**Target formation energy in crystals of space group Cmcm**

The aim is to find which of 15 crystals of space group Cmcm has a formation energy of −0.5395 eV/atom, within 0.0700 eV/atom. The formation energy is calculated for one candidate at a time with r2SCAN in the unnamed code. Earlier calculations give the mean nearest-neighbour distance for every candidate, as shown in the following table.

| candidate | mean nearest-neighbour distance (Å) |
|---|---|
| ZrAl | 2.7654 |
| ThKCuS3 | 2.5653 |
| NbSi2 | 2.5163 |
| SrPdS2O | 2.2405 |
| ThZn4Co | 2.5604 |
| LiH2ClO | 1.4313 |
| MgAl2Cu | 2.5210 |
| ZrCu2 | 2.5936 |
| Zr2HfAlN | 2.3842 |
| SrRuO3 | 2.1010 |
| SrSnO3 | 2.1687 |
| SrSi | 2.8759 |
| HfGe | 2.6588 |
| ZrSn2 | 2.9737 |
| NaMgPO3 | 1.8631 |

For crystals of space group Cmcm, earlier results link a larger mean nearest-neighbour distance with a higher formation energy in most cases. Candidates are picked on that basis.

1. For the first candidate, SrRuO3, the formation energy comes out as −1.9604 eV/atom.
2. To bring the value up, SrSi is calculated next, with a larger mean nearest-neighbour distance of 2.8759 Å. It yields −0.5505 eV/atom.

The value falls inside the tolerance. This is the crystal the search was for.